To find the biaxial strain in its plane that gives Zr4Se3S5 (single layer) a minimum direct gap of 0.733 eV within 0.020 eV, I ran a series of RPBE calculations with GPAW 26.7.0. All structures had first been relaxed using PBEsol. Only a fixed set of settings could be run, namely 0, +0.8, +1.6 and +3.2 %.

My first calculation was made at 0 % and gave 0.645 eV. At the extreme setting used first, the result came out too low. This left settings on one side only, and the following run, at +1.6 %, gave 0.842 eV. A linear estimate from the last two results puts the target near +0.71 %. I used the closest available setting, +0.8 %, which gave 0.746 eV. With this value inside the tolerance, I ended the search, having made three runs.

The runs described above are listed below in the order in which I carried them out.

```
strain (%),minimum direct gap (eV)
0,0.645
1.6,0.842
0.8,0.746
```